Calculations with r2SCAN, performed in GPAW 26.7.0, are used to locate the pressure at which GaSb (P4/mmm) has a Fermi velocity of 11.71 ×10⁵ m/s, within 0.07 ×10⁵ m/s. The atomic positions and cell shapes come from a prior relaxation at the PBEsol level. Within this study, a crystal can be computed at 0, 1.5, 3 and 6 GPa only.

The first run, at 6 GPa, gives 12.81 ×10⁵ m/s.

With the extreme setting of the first run giving too high a result, every remaining candidate lay on a single side of it. Of these, 3 GPa was tried next, and the calculation returned 12.18 ×10⁵ m/s.

That moved in the right direction, though not sufficiently. Continuing to 1.5 GPa yields 11.70 ×10⁵ m/s.

This meets the target within the tolerance, and three runs were needed in all.